At which biaxial strain in its plane does MoSe2 (single layer) have an ionisation energy of 5.41 eV, within 0.01 eV? To be answered by PBEsol calculations in VASP 6.6.1. Runs are available only at -1, -0.5, 0, +0.5 and +1 %.

Start at 0 %. Result: 5.36 eV. Too low. One run does not show the direction, so a second run at −0.5 %: 5.33 eV. A line through the last two results gives about +0.83 %. Nearest setting is +1 %, result 5.40 eV. The result is close enough to 5.41 eV. Search ends.